## Crystals that contain germanium screened for a given minimum direct gap

We searched 13 crystals that contain germanium for one with a minimum direct gap of 4.183 eV, within 0.100 eV, calculating the minimum direct gap of each candidate in turn with PBEsol in GPAW. The volume per atom of each candidate was already known from earlier calculations and is listed below.

```
candidate	volume per atom (Å³)
SiGe5 (Imm2)	22.44
YNbGe2O8 (I-4)	10.55
BaGeO3 (P6_3/mmc)	13.99
Zr2SiGeO8 (I-4)	10.11
GeSiC2 (P6_3mc)	11.20
Si5GeN8 (Cc)	10.91
Sc2GeSe4 (I-4m2)	22.61
GeO2 (C222_1)	16.35
Ba2GeTe3 (P-3m1)	36.22
SiGe (Pmna)	21.45
CsGeI2Br (P4/mmm)	37.81
Si4Ge5Sn (I-4)	22.62
ZrHfGe2O6 (R3m)	14.04
```

Among crystals that contain germanium, earlier results indicated that the minimum direct gap was mostly smaller where the volume per atom was larger. The search was guided by this.

1. The calculation for the first candidate, ZrHfGe2O6, gave 3.543 eV.
2. The value fell short of the target, so the search turned to a crystal with a smaller volume per atom, YNbGe2O8 at 10.55 Å³. The result was 2.955 eV.
3. Against expectation from the rule of thumb, the value for YNbGe2O8 moved away from the target, so other factors besides volume per atom played a part. The search was continued. Because the last result was too low, Zr2SiGeO8, with a smaller volume per atom of 10.11 Å³, was calculated next and gave 4.215 eV.

This crystal met the requirement, and no further candidates were checked.